Runs with r2SCAN in VASP 6.6.1 determine at which biaxial strain in the (100) plane the mean nearest-neighbour distance of Ag2PdSn (Pm) comes to 2.7797 Å, within 0.0030 Å. Runs are possible only at the following settings: -1.5, -1, -0.5 and 0 %.

First run at 0 %: 2.8293 Å. So far the result is too high, and because stretching a crystal usually moves its atoms apart, the search moves to -1 %: 2.8015 Å. The last two runs, joined by a straight line, put the target at about -1.78 %. The run at -1.5 %, nearest available, gives 2.7792 Å. That is close enough to the target, so the search stops here.